## The band gap of SiO2 (P3_121) as a function of biaxial strain in the (0001) plane: work so far

The question for SiO2 (P3_121) is at which biaxial strain in the (0001) plane its band gap reaches 5.65 eV, within 0.01 eV. We answer it with LDA calculations in SIESTA 5.4.2. Before these calculations, the structures had already been relaxed with PBEsol. The available settings are -1, 0, +1 and +2 %, and any answer must come from this list.

A first run at -1 % yields 5.76 eV. The first run already used the setting at the end of the range, and its value came out too high. Only settings on one side remain, so the next run used 0 %, which gave 5.70 eV. Taking a straight line through the last two runs, we expect the target near +0.8 %. The run at +1 %, the nearest setting available, gives 5.65 eV. This result is inside the tolerance, so the search is complete.